The target is a volume per atom of 13.109 Å³ for CoNi3Si8 (Pm-3m), within 0.009 Å³. The setting to vary is biaxial strain in the (001) plane. Each run uses PBE in VASP. The settings at which a calculation may be performed are restricted to -0.5, 0, +0.5 and +1 %.

At 0 %, the first run yields 13.175 Å³.

So far the result was too high. It is known that stretching a crystal usually gives it more volume. That pointed to -0.5 % as the next setting. The run gave 13.115 Å³. This result is within the tolerance. In total the search used two runs.